### GaInP2 (P-4m2): adjusting biaxial strain in the (001) plane to reach a required strain normal to the plane

At which biaxial strain in the (001) plane does the strain normal to the plane of GaInP2 (P-4m2) reach −3.68 %, within 0.40 %? This is answered by calculations with CHGNet 0.3.0 in the chgnet package. The setting can take only the values -2.4, -1.2, +1.2 and +2.4 %, and each run uses one of these.

A first calculation at +1.2 % gives −1.90 %.

Result so far: too high. Physical basis for the next step: a crystal that is stretched in a plane usually gets thinner across it. Next setting: +2.4 %, giving −3.94 %.

This meets the target of −3.68 % within the tolerance. The search is complete.